### Which of the crystals that contain chromium has the wanted degree of spin polarisation near the Fermi level

Which of 8 crystals that contain chromium has a degree of spin polarisation near the Fermi level of 98.77 %, within 2.00 %? We calculate the degree of spin polarisation near the Fermi level for one candidate at a time, using r2SCAN+rVV10 in the unnamed code. The mean nearest-neighbour distance of each candidate has been calculated before. These results are collected below.

| candidate | structure | mean nearest-neighbour distance (Å) |
|---|---|---|
| CrTe2 | P-3m1 | 2.6978 |
| TaCrC2 | P4/mmm | 2.1612 |
| CrIn2F4 | I4/mmm | 2.2224 |
| CrGa2S4 | P-3m1 | 2.2962 |
| CrCuBr4 | P2/m | 2.5403 |
| Nb4CrCN4 | R3m | 2.1531 |
| Ti2CrSe2S4 | P3m1 | 2.4255 |
| Cr2AlN | P6_3/mmc | 2.1728 |

In earlier results for crystals that contain chromium, crystals with a larger mean nearest-neighbour distance mostly show a higher degree of spin polarisation near the Fermi level. The choice of candidate follows this trend.

Our first calculation is for CrGa2S4. The degree of spin polarisation near the Fermi level is 76.84 %.

That is too low, so next we pick a crystal with a larger mean nearest-neighbour distance: CrCuBr4, at 2.5403 Å. It gives 98.91 %.

This is within the tolerance of the target, so this crystal is the one we were looking for.